The task is to find, among 9 crystals of space group P3_121, one whose band gap equals 4.454 eV within 0.200 eV. Each candidate is calculated in turn with GPAW 26.7.0 at the GLLB-SC level. The crystal structures were relaxed beforehand with PBE.

The following table gives the mean atomic mass, already known, for every candidate.

| candidate | mean atomic mass (u) |
|---|---|
| GeO2 | 34.88 |
| BaZnO2 | 58.68 |
| Se | 78.97 |
| Te | 127.60 |
| S | 32.06 |
| SiO2 | 20.03 |
| GaPO4 | 27.45 |
| SnO2 | 50.24 |
| TiO2 | 26.62 |

Among crystals of space group P3_121, those with a higher mean atomic mass have mostly been found to have a smaller band gap. The choice is guided accordingly. The search is begun with TiO2, for which 5.728 eV is obtained. The value exceeds the target. Next, GeO2 is chosen for its higher mean atomic mass (34.88 u), and 5.989 eV is obtained. The result for GeO2 moved away from the target, contrary to the rule of thumb, so the mean atomic mass is evidently not the only factor. The search is continued. As the value lies above the target, SnO2 is selected, having a higher mean atomic mass of 50.24 u. It gives 4.271 eV. The crystal looked for is thus identified, its result matching the target of 4.454 eV.